### MgGeBiP (R3m): finding the pressure for a given lattice parameter c

Search for the pressure that brings the lattice parameter c of MgGeBiP (R3m) to 27.2938 Å, within 0.0600 Å. The values are calculated with PBE in VASP. Only the following settings are available: 0, 2, 4 and 8 GPa.

The first run is at 0 GPa. It gives 27.9673 Å. Because pressure usually shortens the lattice parameters and the current value is too high, the next setting to try is 2 GPa. This yields 27.5418 Å. By a linear estimate the target lies near 3.2 GPa. The nearest setting available is 4 GPa. Result: 27.2616 Å. The target was 27.2938 Å. This result is within the tolerance, so the search ends.